Choosing the share of Se replaced by S that gives Bi2Te2Se (single layer) a target lattice parameter a

Suppose we need Bi2Te2Se (single layer) with a lattice parameter a of 4.2499 Å, within 0.0030 Å. Which share of Se replaced by S achieves this? Calculations with PET-OMAD-S in UPET will tell. Calculations are available only at the following settings: 0, 33.3, 66.7 and 100 %.

The first run, at 0 %, gives 4.2658 Å. Our first choice was an extreme setting, and it produced a value that is too high. Only one side of the range is left to search. Running 33.3 % gives 4.2498 Å. Since this result is within the tolerance of the target, no further run is needed.